**Matching a maximum zone-centre phonon frequency without LO shift specification within crystals of three elements**

To find which of 13 crystals of three elements reaches a maximum zone-centre phonon frequency without LO shift of 169.2 cm⁻¹ (within 30.0 cm⁻¹), candidates were run one by one with CHGNet 0.3.0 in the chgnet package.

Listed below is the mean atomic mass of each candidate, known in advance.

| candidate | structure | mean atomic mass (u) |
|---|---|---|
| HfSnO4 | P-4m2 | 60.2 |
| TiSiC2 | P6_3mc | 25.0 |
| GaAgSe2 | I-42d | 83.9 |
| NaCuSe | P4/nmm | 55.2 |
| FeNi2O3 | P-3m1 | 36.9 |
| HfSiO4 | Cmmm | 45.1 |
| AlAsO4 | I-4 | 27.7 |
| CdCoO2 | P4/mmm | 50.8 |
| HfVO4 | P-4m2 | 48.9 |
| NbMoO5 | Amm2 | 38.4 |
| SnPbTe2 | Pmm2 | 145.3 |
| AlFeO3 | R3c | 26.2 |
| AlBN2 | P3m1 | 16.5 |

Earlier results for crystals of three elements show that those with a higher mean atomic mass mostly have a lower maximum zone-centre phonon frequency without LO shift. This guides the choice of candidates. Starting with AlFeO3 gives a maximum zone-centre phonon frequency without LO shift of 685.0 cm⁻¹. That is too high, so a crystal with a higher mean atomic mass is next: GaAgSe2, with a mean atomic mass of 83.9 u. It gives 166.2 cm⁻¹. Target of 169.2 cm⁻¹ met. This crystal is the one the search was after.